We look for the biaxial strain in the (10-10) plane at which MgTe (wurtzite) has a minimum direct gap of 3.245 eV. A difference of 0.030 eV is allowed. The runs use r2SCAN in GPAW. The atomic positions and cells had been relaxed with PBEsol before these runs. Only a fixed set of settings can be used. These are 0, +1.5, +3 and +4.5 %.

We start at +4.5 %. The result is 2.659 eV. The first run used the setting at one end of the range, and its result was too low. Only settings on one side remain. The next run uses +3 % and gives 2.865 eV. A linear estimate puts the target at about +0.2 %. We choose the nearest setting, 0 %. The run gives 3.225 eV. That is within the tolerance, so the search stops here.